## Finding the strain along [1-100] under uniaxial stress that gives ReWSe2S2 (P-6m2) a target density of states at the Fermi level

Goal: a density of states at the Fermi level of 0.289 states/eV per atom (tolerance 0.008 states/eV per atom) for ReWSe2S2 (P-6m2), by adjusting the strain along [1-100] under uniaxial stress. Method: LDA in PySCF. I took the structures from an earlier relaxation at the PBE+D3(BJ) level. My runs are restricted to a fixed set of settings, namely -2, -1, 0, +1 and +2 %.

I began with a run at -1 %, which gave 0.329 states/eV per atom. The value is above the target. To find the direction, I tried -2 %, which gave 0.286 states/eV per atom. The result lies within the tolerance of the target, so no further runs are needed.